The question considered is which of 13 crystals of space group P-3m1 reaches a formation energy of -1.70 eV/atom, with a tolerance of 0.07 eV/atom. The formation energy is computed candidate by candidate, with r2SCAN in VASP.

Each candidate's mean nearest-neighbour distance has already been calculated. The values are given in the table below.

| candidate | mean nearest-neighbour distance (Å) |
|---|---|
| Co2IrSi6 | 2.29 |
| Cs3P2Cl9 | 2.61 |
| Ni2SnBi | 2.59 |
| Ta5VC6 | 2.20 |
| Hf2VN3 | 2.17 |
| Sc3C2Br | 2.39 |
| Al3Pt2 | 2.51 |
| Bi2SbTe2S | 3.07 |
| Hf3TiNb2N6 | 2.21 |
| GaAuS2 | 2.56 |
| Pt3Mo2 | 2.74 |
| Y2O3 | 2.27 |
| Cs3As2I9 | 3.10 |

For crystals of space group P-3m1, earlier results indicate that mean nearest-neighbour distance and formation energy mostly rise together. Candidates with a larger mean nearest-neighbour distance are therefore expected to have a higher formation energy.

The first candidate is Bi2SbTe2S, with a formation energy of -0.02 eV/atom. The value is above the target. Next comes a crystal with a smaller mean nearest-neighbour distance: Ni2SnBi, at 2.59 Å. Its result is -0.10 eV/atom. As the result exceeds the target, the next candidate should have a smaller mean nearest-neighbour distance. Hf2VN3, with 2.17 Å, yields -1.68 eV/atom. This value lies within the tolerance, which identifies the crystal sought. The search stops after three runs.